Here is the question. Which of these 8 crystals that contain indium has an effective electron mass of 0.31 mₑ, within 0.01 mₑ? We calculate the effective electron mass one candidate at a time, with r2SCAN+D4 in VASP. All structures had already been relaxed with PBEsol. The values here were calculated on those structures. First, the known values. Earlier calculations give each candidate's minimum direct gap, as listed here.

```
candidate	minimum direct gap (eV)
InAlN2 (R3m)	1.266
AlIn2N3 (Imm2)	0.960
AlGa2InO6 (R3)	3.531
AlGaIn2O6 (R3)	3.035
CsInO2 (P6_3/mmc)	2.737
Al2GaInSb4 (Pmm2)	0.958
Al2In3P5 (I-4m2)	1.673
AlInO3 (R-3c)	2.780
```

Here is a rule of thumb for crystals that contain indium. When the minimum direct gap is larger, the effective electron mass is mostly larger, too. Earlier results support this, and we use it to choose. The first candidate is Al2In3P5. Its effective electron mass comes out at 0.26 mₑ. Below target. We go to CsInO2, with its larger minimum direct gap of 2.737 eV, and get 0.31 mₑ. That result falls inside the tolerance. The search ends here with this crystal, after two runs.